The search seeks, among 8 crystals that contain palladium, one with a mean nearest-neighbour distance of 2.516 Å to within 0.030 Å, calculating each candidate in turn with PET-OMAD-S in UPET.

Known values of mean atomic mass for the candidates are as follows.

```
candidate         mean atomic mass (u)
PdRhO2 (R-3m)                     60.3
Li2PdP2O7 (Imma)                  24.5
AuPdSnSb (P3m1)                  136.0
HfPd (Cmcm)                      142.5
LiSc3Pd4 (Im-3m)                  70.9
Pd2W (I4/mmm)                    132.2
SrZrPd2Bi2 (R3m)                 134.9
Pd2Ge (P-62m)                     95.2
```

For crystals that contain palladium, earlier results indicate that the mean nearest-neighbour distance mostly rises with the mean atomic mass: a higher mean atomic mass usually means a larger mean nearest-neighbour distance. This informs the selection.

PdRhO2 is taken first and gives 1.991 Å. To raise the result, Pd2W, with a higher mean atomic mass of 132.2 u, is calculated next: 2.696 Å. The value is too high. Pd2Ge is calculated next, because its mean atomic mass of 95.2 u is lower. The result is 2.522 Å. This crystal is therefore the one sought, and the search ends.